### Finding the pressure that gives ZnPt (P4/mmm) a chosen density

For ZnPt (P4/mmm) I look for the pressure at which the density comes to 15.68 g/cm³, within 0.03 g/cm³, using PBEsol calculations in GPAW. For this question I work with the settings 0, 2.5, 5 and 7.5 GPa only, because those are the ones at which a run can be done.

Starting at 0 GPa, I find 15.50 g/cm³. Since the value is too low and pressure raises the density, I shift to 5 GPa. The result there is 15.87 g/cm³. A linear estimate based on the last two runs points to about 2.4 GPa. At 2.5 GPa, the nearest available setting, the result is 15.69 g/cm³. That is within the tolerance, so I stop here.

The next table gathers the runs described so far, listed in the order I ran them.

```
pressure (GPa)	density (g/cm³)
0	15.50
5	15.87
2.5	15.69
```